**Selecting one of the crystals of space group R3 by its formation energy**

Which of 15 crystals of space group R3 has a formation energy of -2.1137 eV/atom, within 0.1000 eV/atom? We calculate the formation energy with PBE in VASP, one candidate at a time. Here is the mean nearest-neighbour distance for each candidate, taken from earlier calculations.

```
candidate   mean nearest-neighbour distance (Å)
Fe3RuSn4                                   2.64
MnCrO3                                     1.95
NaRu2BiO6                                  2.07
Al3GaO6                                    1.89
HfZnCdGeO6                                 1.99
Ni4Si3Ge                                   2.38
Sc3GaO6                                    2.03
Al2InP3                                    2.41
Li2HfWO6                                   1.97
LiSn2SbO6                                  2.09
Ta3Nb3HgSn                                 2.72
Li2TaOsO6                                  1.97
LaSc2GaO6                                  2.07
MnIn2FeO6                                  2.00
Co4SiGe3                                   2.35
```

In crystals of space group R3, mean nearest-neighbour distance and formation energy mostly rise together: a larger mean nearest-neighbour distance goes with a higher formation energy. Earlier results show this, and we use it here. The search begins with Ni4Si3Ge, which gives -0.3293 eV/atom. This is too high. So the next crystal should have a smaller mean nearest-neighbour distance. We take MnCrO3, with mean nearest-neighbour distance 1.95 Å. It gives -1.8080 eV/atom. Too high. We move to a smaller mean nearest-neighbour distance and pick Al3GaO6, whose mean nearest-neighbour distance is 1.89 Å. This gives -2.7125 eV/atom. The search ends here without a match. The results so far and the search rule place the wanted mean nearest-neighbour distance between 1.89 Å and 1.95 Å. No untried candidate falls in that range. The closest result is that of MnCrO3, at -1.8080 eV/atom.